The target is a density of 5.897 g/cm³ for GaCuO2 (P6_3/mmc), within 0.010 g/cm³. We calculate with PBE in VASP 6.6.1 to locate the biaxial strain in the (0001) plane that gives it. Runs are available at -0.8, 0, +0.8 and +1.6 % and at no other setting.

Our first run uses 0 % and returns 6.001 g/cm³. With the value too high, the study turns to the side that the physics favours, because stretching a crystal usually lowers its density. It runs +1.6 % and obtains 5.851 g/cm³. The last two runs define a straight line that hits the target at about +1.11 %. We calculate at the nearest available setting, +0.8 %, which gives 5.925 g/cm³. The search ends without a suitable setting. The target of 5.897 g/cm³ lies between the results for +0.8 % and +1.6 %, which are neighbours, but neither falls within the tolerance. The closest is +0.8 %, with 5.925 g/cm³, and a straight line between the two results reaches the target at about +1.10 %.

The table below lists every run described above, in the order we carry them out.

```
strain (%)	density (g/cm³)
0	6.001
1.6	5.851
0.8	5.925
```